Out of 9 hafnium-doped crystals that contain oxygen, we want the one with a change in volume per atom of 1.84 %, within 0.20 %. Calculations use PET-OMat-S in UPET 0.3.1 and treat one candidate at a time. Earlier calculations give the distance to the site's neighbours of each candidate, as listed in the table below.

| candidate | crystal structure | defect | mean distance to neighbours (Å) |
|---|---|---|---|
| Ta2O5 | Cmmm | Hf-doped, cell of 28 atoms | 2.075 |
| In2SiGeO7 | Cm | Hf-doped, cell of 44 atoms | 2.099 |
| CuScO2 | P6_3/mmc | Hf-doped, cell of 32 atoms | 2.099 |
| La4Ti3O12 | R-3 | Hf-doped, cell of 38 atoms | 2.132 |
| Ba2LaRuO6 | R-3 | Hf-doped, cell of 40 atoms | 2.145 |
| MgAlGaO4 | R3m | Hf-doped, cell of 28 atoms | 2.126 |
| Zr4H7O | P-43m | Hf-doped, cell of 24 atoms | 2.083 |
| Ba2TaBiO6 | R-3 | Hf-doped, cell of 40 atoms | 2.157 |
| ZrTi3O8 | C222 | Hf-doped, cell of 36 atoms | 2.070 |

Earlier results for hafnium-doped crystals that contain oxygen show that those with a larger distance to the site's neighbours mostly have a smaller change in volume per atom. We use this to decide which candidate to try next.

The first calculation, for Hf-doped In2SiGeO7, gives 0.04 %.

The result is below target, so Hf-doped Zr4H7O, with a smaller distance to the site's neighbours of 2.083 Å, is next. It gives −0.61 %.

The result for Hf-doped Zr4H7O moved away from the target, against the rule of thumb. So the distance to the site's neighbours is not all that counts, and we continue the search. As the value falls short of the target, the next candidate is chosen with a smaller distance to the site's neighbours. This is Hf-doped ZrTi3O8 (2.070 Å), which yields 1.73 %.

That makes it the crystal we set out to find.